This memo describes a search for the share of Sr replaced by Ca at which BaSr3Sb2O (I4mm) has a volume per atom of 28.972 Å³, within 0.200 Å³. Each run is a calculation with PBEsol in VASP. Runs are possible at 0, 33.3, 66.7 and 100 % and at no other setting.

The search begins at 33.3 %. The result is 30.303 Å³.

That is above the target, but one point does not tell which way to go. A run at 100 % gives 27.579 Å³.

A straight line through the last two runs reaches the target at about 66 %. The nearest available setting is 66.7 %, which gives 28.953 Å³.

With this result inside the tolerance, the search for 28.972 Å³ is complete after three runs.